# Thickness of a film with (11-20) faces required for a given surface energy of Si3C (R3m)

At what thickness of a film with (11-20) faces does the surface energy of Si3C (R3m) equal 1.04 J/m² to within 0.01 J/m²? This is determined by PBEsol calculations in Quantum ESPRESSO. Calculations are available only at the following settings: 4.9, 6.6, 8.2 and 9.9 Å.

The search begins at 4.9 Å, where the value obtained is 1.18 J/m². With 8.2 Å, the next run gives 1.04 J/m². This setting was chosen because the first run, made at the outermost available setting, gave a value above the target, which leaves settings on one side only. The tolerance is met, and no further runs are needed. The search took two runs.